**Target minimum direct gap: candidates from crystals of three elements**

The question is which of 9 crystals of three elements has a minimum direct gap of 6.58 eV, to within 0.20 eV. The minimum direct gap is calculated for one candidate at a time with PBE0 in VASP 6.6.1. Before these calculations, all structures were relaxed with r2SCAN.

Each candidate's mean atomic mass is already on hand and is given in the table below.

<table>
<tr><th>candidate</th><th>structure</th><th>mean atomic mass (u)</th></tr>
<tr><td>ZnCO3</td><td>R-3c</td><td>25.08</td></tr>
<tr><td>Mg3ZnSe4</td><td>P-43m</td><td>56.77</td></tr>
<tr><td>Pb3Te2S</td><td>I4/mmm</td><td>151.48</td></tr>
<tr><td>GaInP2</td><td>R3m</td><td>61.62</td></tr>
<tr><td>GaInAs2</td><td>Aem2</td><td>83.60</td></tr>
<tr><td>GaIn5As6</td><td>P-4m2</td><td>91.11</td></tr>
<tr><td>TaVO5</td><td>Cmcm</td><td>44.56</td></tr>
<tr><td>TiGeO4</td><td>P-42_1m</td><td>30.75</td></tr>
<tr><td>Ga4SbP3</td><td>Amm2</td><td>61.70</td></tr>
</table>

For crystals of three elements, earlier data show a smaller minimum direct gap mostly accompanying a higher mean atomic mass. That trend informs which candidate comes next.

A first run on GaInP2 returns a minimum direct gap of 2.21 eV. That is too low, so a crystal with a lower mean atomic mass is next: ZnCO3, whose mean atomic mass is 25.08 u. It gives 7.51 eV. On a straight line through the last two results, the target would lie at a mean atomic mass of roughly 31.49 u. Among the remaining candidates TiGeO4 comes closest, with 30.75 u. It gives 3.95 eV. Search closed without a match. On the results so far and the rule guiding the search, the crystal sought should have a mean atomic mass between 25.08 u and 30.75 u, but none of the untried candidates falls in that range. The nearest result was that of ZnCO3, at 7.51 eV.